PBEsol calculations in GPAW 26.7.0 are run one candidate at a time to find which of 10 crystals that contain indium has a minimum direct gap of 3.1 eV, within 0.1 eV.

The table below lists the volume per atom of each candidate, taken from earlier calculations.

| candidate | volume per atom (Å³) |
|---|---|
| InPO4 (I4_1/amd) | 11.098 |
| LaInO3 (cubic perovskite) | 13.984 |
| Li2InBiS4 (C2/m) | 19.586 |
| Al2In2AsP3 (Pm) | 23.407 |
| Ga3In5Se8 (C2) | 25.261 |
| Al2GaInSe6 (R3) | 21.748 |
| VInO4 (C2/m) | 13.797 |
| AlInBAs3 (Imm2) | 21.075 |
| Ga2InP3 (R3) | 22.089 |
| Cs2InTlF6 (Fm-3m) | 20.801 |

Guiding the choice here is a trend from earlier results for crystals that contain indium, in which a larger volume per atom mostly comes with a smaller minimum direct gap.

Starting with Al2In2AsP3, the minimum direct gap comes out as 1.0 eV. VInO4 follows, as its volume per atom of 13.797 Å³ is smaller and the last result was too low. The result is 3.0 eV. This matches the target of 3.1 eV within the tolerance, and after two runs the crystal sought has been found.